The goal is a maximum zone-centre phonon frequency without LO shift of 173.0 cm⁻¹, to within 20.0 cm⁻¹, among 11 elemental crystals. Candidates are calculated one after another with PBE in SIESTA.

For every candidate, the volume per atom is already available from previous calculations and is listed below.

```
candidate  structure  volume per atom (Å³)
Lu               hcp                  29.0
Zr               hcp                  23.5
Ag               hcp                  18.2
C            diamond                   5.8
Rh               hcp                  14.2
Sb              R-3m                  32.1
Sc               hcp                  24.5
Ti            P6/mmm                  17.2
Os               hcp                  14.3
Pb               hcp                  32.7
Si           diamond                  20.7
```

Guide for the choice: in earlier results for elemental crystals, the maximum zone-centre phonon frequency without LO shift was mostly lower where the volume per atom was larger. First run: Lu, giving 125.2 cm⁻¹. Below the target. Next is Zr, whose volume per atom is smaller at 23.5 Å³, with a result of 153.8 cm⁻¹. This crystal is the one sought, and the search ends here.